We sought to identify which of 11 crystals that contain silver has a minimum direct gap of 1.50 eV, to within 0.10 eV, by calculating the minimum direct gap of one candidate at a time with mBJ in VASP 6.6.1. Prior to these calculations, all structures were relaxed with PBE. For each candidate the mean atomic mass is already available, and the values are listed below.

| candidate | mean atomic mass (u) |
|---|---|
| CsAgO (I4/mmm) | 86 |
| ZnAgP2HO7 (P-1) | 29 |
| VAg3O4 (C2/c) | 55 |
| NaAgCl2 (P4/mmm) | 50 |
| YAgF4 (R-3m) | 45 |
| Ag3BS3 (R-3c) | 62 |
| ZnAg2O2 (P2_1/c) | 63 |
| NaAgH2S2 (Pccm) | 33 |
| Ag2CO3 (C2/m) | 46 |
| CsAgF2 (R-3m) | 70 |
| Ag6MoSiO8 (R3) | 56 |

The selection relied on a trend seen in earlier results for crystals that contain silver, in which a higher mean atomic mass usually accompanies a smaller minimum direct gap.

The first candidate, ZnAg2O2, gave a minimum direct gap of 0.55 eV. To raise the value, a candidate with a lower mean atomic mass was selected. Ag2CO3, with 46 u, gave 2.45 eV. Linear estimation from the two most recent results points to a mean atomic mass of about 54 u. Among the remaining crystals, VAg3O4, with 55 u, is closest and gave 2.07 eV. Since the value was too high, Ag3BS3 was calculated next, its mean atomic mass of 62 u being higher. The result was 1.29 eV. A straight line through the last two results places the target at a mean atomic mass of about 60 u. Of the remaining candidates, Ag6MoSiO8 (56 u) comes closest, and it gave 1.94 eV. On the basis of the results obtained so far and the rule that guided the search, the sought crystal should have a mean atomic mass between 56 u and 62 u. None of the untried candidates falls within this range. The closest value found was that of Ag3BS3, at 1.29 eV.